At which biaxial strain in the (001) plane does ZrHfO4 (I4_1/a) reach a minimum direct gap of 4.295 eV, within 0.040 eV? We settle this with r2SCAN calculations done in VASP. We did not relax the structures with the same method. They had been relaxed with PBEsol before these calculations. The setup allows runs at 0, +1.5, +3 and +4.5 % only, and nothing in between.

A first run at 0 % yields 4.854 eV. The first run already used the setting at the end of the range, and its value came out too high. Only settings on one side remain, so the next run used +1.5 %, which gave 4.617 eV.

Drawing a straight line through the last two results puts the target at roughly +3.5 %. The next run was therefore at +3 %, the nearest available setting, and gives 4.282 eV. The value is within the tolerance, and we stopped the search at this point, after three runs in total.

The runs described so far are summarised below, in the order in which we made them.

```
strain (%)  minimum direct gap (eV)
0                             4.854
1.5                           4.617
3                             4.282
```